**Which pressure gives CoRh (R-3m) the lattice parameter c we want**

Here's the question. At what pressure does the lattice parameter c of CoRh (R-3m) reach 12.49 Å, within 0.01 Å? We answer it with PBEsol calculations in Quantum ESPRESSO 7.5. We can't pick any setting we like. We can run at 0, 1.5, 3 and 4.5 GPa, and only there.

Start with 0 GPa. It comes out at 12.51 Å. Right now we are too high. Here is the physics: pressure usually shortens the lattice parameters. That points to 3 GPa. The result is 12.45 Å.

Draw a straight line through the last two runs. It hits the target at about 1.0 GPa. The nearest setting we can use is 1.5 GPa. There we get 12.48 Å. That is within the tolerance. We stop here.